## Searching crystals that contain aluminium for a target band gap

Which of these 11 crystals that contain aluminium has a band gap of 2.8 eV, within 0.1 eV? I calculate the band gap one candidate at a time, with PBEsol in Quantum ESPRESSO. The structures were relaxed beforehand with PBE+D3(BJ). The table gives the known mean atomic mass of every candidate.

| candidate | structure | mean atomic mass (u) |
|---|---|---|
| AlB7As8 | Imm2 | 43.88 |
| AlB5N6 | P-62m | 13.76 |
| AlB2PN2 | Cm | 17.93 |
| ScAlB10N12 | Imm2 | 14.51 |
| AlGaSbN | R3m | 58.12 |
| AlBAs2 | P3m1 | 46.91 |
| AlB7N8 | Imm2 | 13.42 |
| AlB7P8 | Imm2 | 21.90 |
| Al3B5N8 | Imm2 | 15.44 |
| AlBP2 | P3m1 | 24.93 |
| AlB5N6 | R32 | 13.76 |

I rely on a trend seen in earlier results for crystals that contain aluminium: a higher mean atomic mass usually means a smaller band gap. First candidate: AlB5N6 (P-62m). Result: 3.8 eV. The result is above the target, so the next pick has a higher mean atomic mass. That is AlBP2, with 24.93 u, and it gives 0.0 eV. A linear estimate gives a mean atomic mass of about 16.70 u. Among the remaining candidates, AlB2PN2 is closest with 17.93 u. It gives 0.5 eV. That is below the target. Next is ScAlB10N12, with a lower mean atomic mass of 14.51 u. Result: 2.9 eV. This is the crystal I was looking for.